To determine the share of Fe replaced by Mo at which Fe3Ni2 (C2/m) attains a density of 8.227 g/cm³, within 0.080 g/cm³, a series of PBE calculations was carried out in the unnamed plane-wave code. Only the settings 0, 33.3, 66.7 and 100 % can be examined, as the runs are restricted to these values.

The value obtained at 33.3 %, the starting point, is 8.869 g/cm³. The result lies above the target. To find out which way to go, a further run at 66.7 % was performed, which gives 9.459 g/cm³. The last step went in the wrong direction, so the next calculation is made on the other side, at 0 %. It gives 8.239 g/cm³. This lies within the tolerance, and the search ended there.